**A survey of crystals that contain zinc for a chosen bulk modulus**

To find which of 12 crystals that contain zinc reaches a bulk modulus of 59.36 GPa within 0.90 GPa, the candidates are calculated one after another with LAMMPS at the Stillinger-Weber level. The table below lists the volume per atom of each candidate, taken from earlier calculations.

<table>
<tr><th>candidate</th><th>volume per atom (Å³)</th></tr>
<tr><td>Zn2Hg2Se3S (Pm)</td><td>24.6</td></tr>
<tr><td>Zn5CdS6 (P3m1)</td><td>20.6</td></tr>
<tr><td>Zn3Hg3SeS5 (P3m1)</td><td>22.9</td></tr>
<tr><td>Zn4Cd4TeSeS6 (Fmm2)</td><td>23.6</td></tr>
<tr><td>Zn7HgSe7S (Pm)</td><td>23.0</td></tr>
<tr><td>ZnCd2TeSeS (Pmn2_1)</td><td>26.9</td></tr>
<tr><td>Zn2TeSe (Cm)</td><td>25.6</td></tr>
<tr><td>Zn2TeS (P-4m2)</td><td>24.2</td></tr>
<tr><td>Zn3Hg2TeSe2S2 (Pm)</td><td>24.6</td></tr>
<tr><td>Zn5TeSe3S (Imm2)</td><td>23.4</td></tr>
<tr><td>Zn2CdHg2S5 (Imm2)</td><td>22.9</td></tr>
<tr><td>ZnCdHgSe3 (C222_1)</td><td>26.1</td></tr>
</table>

For crystals that contain zinc, earlier results show that the volume per atom and the bulk modulus mostly move in opposite directions, with a larger volume per atom usually coinciding with a lower bulk modulus, and the search made use of this. Zn2CdHg2S5 is taken as the first candidate and yields 72.83 GPa. Too high a result leads next to Zn2TeSe, whose volume per atom of 25.6 Å³ is larger, and the calculation gives 74.16 GPa. With Zn2TeSe the search moves away from the target, which indicates that the volume per atom alone does not decide the outcome. As the result exceeds the target, the search turns to a crystal with a larger volume per atom, namely ZnCd2TeSeS (26.9 Å³), and obtains 59.51 GPa. This crystal is therefore the one that was sought, and the search ended there.